Using VASP 6.6.1 with PBEsol, I looked for the strain along [001] under uniaxial stress at which the mean nearest-neighbour distance of AlCu6Sn (Pmm2) came to 2.5589 Å, allowing a deviation of 0.0005 Å. I was limited to runs at -1.5, 0, +1.5 and +3 %, so no intermediate settings were tried.

At -1.5 %, the first result was 2.5608 Å. The result from the first run, made at an end setting, was too high. Because no setting existed past that end, the search could only continue in one direction, and +1.5 % gave 2.5549 Å. A linear estimate from the previous two points gave about -0.5 %. I ran the nearest available setting, 0 %, which gave 2.5591 Å. With that run inside the tolerance, the search was complete after three runs.